To find out which pressure gives NbAl3 (I4/mmm) a c-axis Drude plasma energy of 1.770 eV, within 0.010 eV, we carry out a series of PBEsol calculations in the unnamed plane-wave code. Calculations are available only at the following settings: 0, 5, 10 and 15 GPa.

A first calculation at 0 GPa yields 1.729 eV. The opening run was placed at the edge of the range of settings. Its result fell short of the target, which leaves only the settings on one side to explore. Moving to 5 GPa gives 1.742 eV.

Drawing a straight line through the two most recent results, the target lies at roughly 15.8 GPa. At the nearest setting, 15 GPa, the result is 1.837 eV. The last two runs, joined by a straight line, suggest about 7.9 GPa. We therefore try 10 GPa, the nearest available setting, which gives 1.791 eV. The two neighbouring settings 5 GPa and 10 GPa bracket the target of 1.770 eV, and neither comes within the tolerance. The nearer result belongs to 10 GPa and equals 1.791 eV. Drawing a straight line between the two results suggests that the target would be reached at about 7.9 GPa.